We want a crystal with a volume per atom of 52.049 Å³, to within 1.000 Å³, from a list of 10 crystals that contain potassium. The calculations, with PBE in VASP, go one candidate at a time. Each candidate comes with a known mean atomic mass, as listed here.

```
candidate,structure,mean atomic mass (u)
K2Na3Ag3Se4,Cm,65.6
KSrTiBiO6,F-43m,48.0
K2NiF4,I4/mmm,30.4
K4Ni7Ge2,R-3m,54.8
KH2N,P2_1/m,13.8
KMn4Sn2,I4/mcm,70.9
K3ErI6,Fm-3m,104.6
CsKCl2,Cmcm,60.7
KLi6BiO6,R-3m,27.6
K2TaNbO6,P-31c,44.8
```

Previous results for crystals that contain potassium point to a pattern. Those with a higher mean atomic mass tend to have a larger volume per atom, and this pattern steers the search. Starting with K2TaNbO6, we find a volume per atom of 15.832 Å³. To bring the value up toward the target, we take K3ErI6, with a higher mean atomic mass of 104.6 u. Its result is 51.478 Å³. With this, the target of 52.049 Å³ is met within the tolerance, and the search among the crystals is over.